# Searching crystals of space group F-43m for a target mean nearest-neighbour distance

The goal is a mean nearest-neighbour distance of 1.6385 Å, within 0.0500 Å, found among 16 crystals of space group F-43m. The mean nearest-neighbour distance of each candidate is calculated in turn with r2SCAN in VASP. The mean atomic mass of every candidate is already known and listed below.

| candidate | mean atomic mass (u) |
|---|---|
| BaNaHfBiO6 | 64.4 |
| AlNiCuAg | 64.3 |
| KBaTiNbO6 | 41.3 |
| NaLaHfSnO6 | 55.5 |
| CaY4CdSe8 | 81.4 |
| Fe2PtSn | 106.4 |
| BaSrTiSnO6 | 48.8 |
| Na2GaIn | 57.6 |
| TiNbCo4 | 62.8 |
| NaClO4 | 20.4 |
| SiCO4 | 17.3 |
| NaLaCo4O8 | 37.5 |
| NbCo4Mo | 70.8 |
| BeMoO4 | 28.2 |
| BaSrTiNbO6 | 46.2 |
| KSrZrNbO6 | 40.7 |

The choice is guided by earlier results for crystals of space group F-43m. There, crystals with a higher mean atomic mass mostly had a larger mean nearest-neighbour distance. The search opens with SiCO4, whose mean nearest-neighbour distance is 1.4019 Å. The last result sits below the target. Next comes BeMoO4, with its higher mean atomic mass of 28.2 u, and it gives 1.6403 Å. This crystal meets the target, and we stop.